## Locating the biaxial strain in the (0001) plane at which Ga2O3 (R-3c) attains a required band gap

We sought the biaxial strain in the (0001) plane at which the band gap of Ga2O3 (R-3c) reaches 2.23 eV, within 0.02 eV, using PBE calculations in VASP. Runs are available at -1, -0.5, 0, +0.5 and +1 % and at no other settings.

The initial setting of 0 % results in 2.34 eV. The value exceeds the target. To establish the direction of change, we ran a second calculation at +1 %, which yields 2.18 eV. A linear estimate based on the last two points places the target near +0.69 %. We therefore ran at +0.5 %, the closest setting available, and obtained 2.26 eV. Although the target of 2.23 eV is bracketed by the results for the adjacent settings +0.5 % and +1 %, both lie outside the tolerance. Of the two, +0.5 % gives the closer value, 2.26 eV. Linear interpolation suggests that the target would be reached at roughly +0.69 %.